Identification of a crystal with a specified longitudinal speed of sound among crystals of space group Pmm2

The search concerns which of 10 crystals of space group Pmm2 has a longitudinal speed of sound of 3.8 km/s to within 0.1 km/s. Candidates are evaluated one by one using LDA in CP2K.

Values of the volume per atom from earlier calculations are given below for all candidates.

<table>
<tr><th>candidate</th><th>volume per atom (Å³)</th></tr>
<tr><td>Cd4TeSe3</td><td>28.95</td></tr>
<tr><td>ZnHgTeSe</td><td>27.57</td></tr>
<tr><td>Zn4TeSe3</td><td>23.13</td></tr>
<tr><td>SiGe2Sn</td><td>23.81</td></tr>
<tr><td>GaInBiAs</td><td>28.99</td></tr>
<tr><td>In3BAs2P2</td><td>22.08</td></tr>
<tr><td>Hg4TeSe3</td><td>29.51</td></tr>
<tr><td>Zn4Te3Se</td><td>25.89</td></tr>
<tr><td>ZnCdTeSe</td><td>27.35</td></tr>
<tr><td>Cd4Te3Se</td><td>31.96</td></tr>
</table>

The choice of candidates is guided by earlier results for crystals of space group Pmm2, in which those with a larger volume per atom mostly show a lower longitudinal speed of sound.

For Zn4Te3Se, chosen as the starting candidate, the longitudinal speed of sound is found to be 4.0 km/s.

A larger volume per atom is sought next because the value is too high, and ZnCdTeSe, with a volume per atom of 27.35 Å³, gives 3.8 km/s.

This crystal is therefore the one sought, and the search was ended after two runs.